The search covers 13 crystals that contain calcium, with a target maximum zone-centre phonon frequency without LO shift of 230.80 cm⁻¹ and a tolerance of 4.00 cm⁻¹. Calculations are made with rev-vdW-DF2 in CP2K 2026.2, one candidate at a time.

The candidates are listed with their known mean atomic mass.

\begin{tabular}{lrr}
\hline
candidate & structure & mean atomic mass (u) \\
\hline
SrCaAsCl & Pmmm & 59.52 \\
Ca3Te2Se & P-6m2 & 75.73 \\
CaPt2 & cubic Laves & 143.41 \\
CaBrCl & Cmmm & 51.81 \\
CaF2 & fluorite & 26.02 \\
SrCaAsI & Pmm2 & 82.38 \\
Cs2Ca2BrCl5 & Cmmm & 60.31 \\
CaSe & rock salt & 59.52 \\
Rb2Ca2BrCl5 & Cmmm & 50.82 \\
CaYSbS & P4/mmm & 70.70 \\
K2Ca2BrCl5 & Cmmm & 41.55 \\
CaN2 & I4/mmm & 22.70 \\
CaHfAs2 & R-3m & 92.10 \\
\hline
\end{tabular}

The choice is guided by a trend seen in earlier results for crystals that contain calcium: as the mean atomic mass rises, the maximum zone-centre phonon frequency without LO shift mostly falls.

For K2Ca2BrCl5, the first candidate, the maximum zone-centre phonon frequency without LO shift comes out as 286.83 cm⁻¹. This is too high, so a crystal with a higher mean atomic mass is taken next: Rb2Ca2BrCl5, with 50.82 u. It gives 284.16 cm⁻¹. Since the value is too high, CaBrCl is calculated next for its higher mean atomic mass of 51.81 u. The result is 236.23 cm⁻¹. The result is too high. SrCaAsCl, whose mean atomic mass is higher at 59.52 u, follows and gives 231.14 cm⁻¹. This crystal is therefore the one that was sought, and the search ends.